### A screen of crystals of space group P3m1 for a desired effective hole mass

Among 15 crystals of space group P3m1, the search is for a crystal with an effective hole mass of 0.42 mₑ, within 0.10 mₑ, and the candidates are taken one by one and calculated with PBEsol using SIESTA. The geometries were not relaxed anew here, but taken from an earlier relaxation with r2SCAN. Earlier calculations have already provided the minimum direct gap for every candidate, and these values are collected below.

```
candidate    minimum direct gap (eV)
Sc2AlGaN4                      2.789
MgZn7Se2S6                     1.731
ZrSi3C4                        1.136
Lu2YSc3O9                      3.787
Pb2SeS                         1.211
Mg4Hg2SeS5                     0.572
Al2Ga4As3P3                    1.052
La2YSc3O9                      3.110
Hg2Pb4SeS5                     0.564
Si4GeC5                        2.923
HfSi3C4                        1.256
MgZnO2                         2.360
Si3SnO8                        3.253
Al2Ga6AsP7                     1.292
GaAlAs2                        1.000
```

For crystals of space group P3m1, earlier results indicate that a larger minimum direct gap mostly comes with a larger effective hole mass. This relation is used to direct the search.

For the first candidate, Lu2YSc3O9, the result is 0.91 mₑ. The result lies above the target, so the next candidate should have a smaller minimum direct gap. This is Si3SnO8, whose minimum direct gap is 3.253 eV, and it yields 1.96 mₑ. The outcome for Si3SnO8 goes against the rule of thumb, since it lies further from the target, and so the minimum direct gap cannot be all that matters. The search carries on. Because the value exceeds the target, MgZn7Se2S6 is tried next, since its minimum direct gap of 1.731 eV is smaller. It returns 0.42 mₑ. This crystal is therefore the one that was sought, and the search ends here.